# Biaxial strain in the (111) plane required for a given minimum direct gap of AlP (zinc blende)

Calculations with PBE in ABINIT are used to find the biaxial strain in the (111) plane that gives AlP (zinc blende) a minimum direct gap of 2.88 eV, with a tolerance of 0.02 eV. Runs are available at -1.6, -0.8, 0, +0.8 and +1.6 % and at no intermediate or further settings.

The first calculation is done at +1.6 % and gives 2.72 eV. The first run used a setting at one end of the available range, and the result was too low. Only settings on one side are therefore left, and 0 % was run next. It gave 3.06 eV.

A linear estimate based on the last two runs gives +0.85 %. This is rounded to the nearest available setting, +0.8 %, which gives 2.89 eV. This meets the target: at +0.8 %, the value is 2.89 eV.

For reference, the runs described above are collected in the table below in the order in which they were made.

| strain (%) | minimum direct gap (eV) |
|---|---|
| 1.6 | 2.72 |
| 0 | 3.06 |
| 0.8 | 2.89 |